Matching a required shear modulus among crystals that contain oxygen

Calculations with r2SCAN in the unnamed plane-wave code, made for one candidate at a time, are to find which of 10 crystals that contain oxygen has a shear modulus of 22.02 GPa, within 3.00 GPa. For each candidate the formation energy is already known from earlier work of this kind and appears in the table that follows.

| candidate | formation energy (eV/atom) |
|---|---|
| Ca4BiAsO (I4mm) | −1.841 |
| Ti2GeSnO8 (Immm) | −2.565 |
| GdGaO3 (R3c) | −2.900 |
| YNbO4 (P2_1) | −3.366 |
| ZnCd3O4 (P-43m) | −1.265 |
| ZnSnO3 (C2/m) | −1.726 |
| Ce3ZrO8 (Pm-3m) | −3.676 |
| LaAlO3 (cubic perovskite) | −3.617 |
| ScTaO4 (Pnc2) | −3.470 |
| SiGeSn2O8 (Imm2) | −2.012 |

Since earlier results for crystals that contain oxygen mostly pair a higher formation energy with a lower shear modulus, the candidates are chosen accordingly.

1. The calculation for the first candidate, Ca4BiAsO, yields 37.49 GPa.
2. To bring the value down, a crystal with a higher formation energy is needed. ZnCd3O4, with −1.265 eV/atom, gives 20.24 GPa.

The result agrees with 22.02 GPa within the tolerance, which identifies this crystal as the one sought.